Among 15 crystals that contain indium, we look for one with a volume per atom of 14.38 Å³, within 0.70 Å³. The volume per atom is calculated with PBE using VASP 6.6.1, for one candidate after another.

For each candidate we already know the mean atomic mass, as the following table shows.

| candidate | structure | mean atomic mass (u) |
|---|---|---|
| Hf5CrIn2 | I4/mcm | 146.76 |
| In2NiCuAg4 | Pmm2 | 97.92 |
| GaIn5N6 | Pm | 60.66 |
| InNi3Hg | P6_3/mmc | 98.30 |
| CaZrIn2O6 | R32 | 45.69 |
| InAgPCl | P3m1 | 72.28 |
| AlInP2 | R-3m | 50.94 |
| Sc3InC | Pm-3m | 52.34 |
| In6BiSb5 | P-4m2 | 125.56 |
| Sr2LiInSb2 | Pmn2_1 | 90.09 |
| YInN2 | P4/mmm | 57.94 |
| VInC2 | P3m1 | 47.45 |
| Al2GaInP3N | Pm | 43.18 |
| YSc2AlIn2N6 | C2 | 43.29 |
| Er12V2In3 | I4/mmm | 144.32 |

Among crystals that contain indium, earlier results show a general pattern: where the mean atomic mass is higher, the volume per atom is mostly larger as well. This helps guide the search.

We begin with In6BiSb5. Its volume per atom comes out as 37.11 Å³. This is above the target. A lower mean atomic mass should help. YSc2AlIn2N6 has a mean atomic mass of 43.29 u, and its result is 12.14 Å³. A linear estimate from the two most recent results suggests a mean atomic mass of roughly 50.67 u. The closest candidate left is AlInP2, at 50.94 u, which yields 18.73 Å³. Joining the last two results with a straight line points to a mean atomic mass near 45.89 u. The closest remaining candidate is CaZrIn2O6, at 45.69 u, which yields 13.50 Å³. Below the target: a higher mean atomic mass is needed, and VInC2, at 47.45 u, gives 14.04 Å³. With this result the search ends: this crystal is the one that was looked for.